Finding the biaxial strain in the (001) plane that gives Si2Ge (C2/m) the wanted density

Which biaxial strain in the (001) plane gives Si2Ge (C2/m) a density of 3.57 g/cm³, within 0.01 g/cm³? Calculations with Tersoff in LAMMPS 22 Jul 2025 settle this. Only -4.5, -3, -1.5 and 0 % are available as settings for the runs.

We start at 0 % and get 3.42 g/cm³.

With the value too low, we turn to -1.5 %, because stretching a crystal usually lowers its density. This run gives 3.50 g/cm³.

Fitting a straight line to the last two runs puts the target near -2.8 %. We take -3 %, the closest setting, which yields 3.58 g/cm³.

That is within the tolerance, so no further runs are needed.